Locating the pressure that yields a desired band gap for LaMgScO4 (I4mm)

Using Quantum ESPRESSO 7.5 with PBEsol, we search for the pressure that brings the band gap of LaMgScO4 (I4mm) to 2.70 eV within 0.01 eV. Calculations are available only at 0, 2, 4 and 8 GPa.

The search begins at 0 GPa, with a result of 2.74 eV. The first run used a setting at one end of the available range and gave a value above the target, so only settings on one side remain. The next run, at 2 GPa, gives 2.72 eV. From a straight line through the last two runs, the target lies near 4.0 GPa. Running at the nearest setting, 4 GPa, yields 2.70 eV. The search ends at 4 GPa, where the result of 2.70 eV matches 2.70 eV within tolerance, after three runs.